At which strain along [110] under uniaxial stress does the band gap of HfSnO4 (P-42_1m) reach 2.614 eV, within 0.010 eV? I answer this with PBEsol calculations in VASP 6.6.1. Runs are possible at -3, -1.5, 0, +1.5 and +3 %, and at no settings outside this list.

Starting at 0 %, I get 2.552 eV. Too low so far. I need a second point to see the direction, and the run at +1.5 % gives 2.476 eV.

A linear estimate from the last two runs puts the target near -1.2 %, so I run at -1.5 %, the closest setting available. It gives 2.619 eV. This result is close enough to the target of 2.614 eV, and I end the search after three runs.